Which of 11 crystals of space group P6_3/mmc has a band gap of 0.732 eV, within 0.100 eV? The band gap is calculated with HSEsol in VASP 6.6.1, one candidate at a time. Before these calculations, the structures were relaxed with PBEsol, which is not the method used here. The table below gives the known mean atomic mass of every candidate.

| candidate | mean atomic mass (u) |
|---|---|
| C | 12.0 |
| CsHfBr3 | 110.2 |
| Na3P | 25.0 |
| NbP | 61.9 |
| BaSrMn2O6 | 43.1 |
| LiNbO2 | 33.0 |
| Li3P | 12.9 |
| RbBiTe2 | 137.4 |
| NaBeAs | 35.6 |
| LiAuS | 78.7 |
| Na3As | 36.0 |

The choice is guided by earlier results for crystals of space group P6_3/mmc: in these, a higher mean atomic mass mostly accompanies a smaller band gap. For the first candidate, Na3P, the band gap is found to be 1.073 eV. As the value is above the target, NaBeAs is tried next, having a higher mean atomic mass (35.6 u). It yields 1.995 eV. The result for NaBeAs does not follow the rule of thumb and lies further from the target. Factors other than the mean atomic mass must matter, so the search is continued. As the value is above the target, LiAuS is tried next, having a higher mean atomic mass (78.7 u). It yields 0.212 eV. By a linear estimate from the last two results, the target corresponds to a mean atomic mass of about 66.1 u. The nearest remaining candidate is NbP, at 61.9 u. It gives 0.000 eV. Against the rule of thumb, NbP lies further from the target. Other factors besides the mean atomic mass evidently play a part, and the search goes on. Since the result is too low, Na3As is chosen next for its lower mean atomic mass of 36.0 u. The result is 0.713 eV. This crystal is the one sought, and the search ends here.